Aim of this series: the pressure giving YCu (CsCl type) a mean nearest-neighbour distance of 2.896 Å within 0.002 Å, found from runs with LDA in CP2K. We could run the calculations at 0, 1, 2, 3 and 4 GPa, and at no other settings.

First run at 0 GPa: 2.927 Å.

Since the value was too high and pressure usually brings the atoms closer together, the setting was moved to 1 GPa. That run gave 2.916 Å.

A straight line through the last two runs reached the target at about 2.8 GPa. The nearest available setting was 3 GPa, which gave 2.896 Å.

The result lay within the tolerance, so the search stopped there.

The full list of runs, in order of execution, is given below.

| pressure (GPa) | mean nearest-neighbour distance (Å) |
|---|---|
| 0 | 2.927 |
| 1 | 2.916 |
| 3 | 2.896 |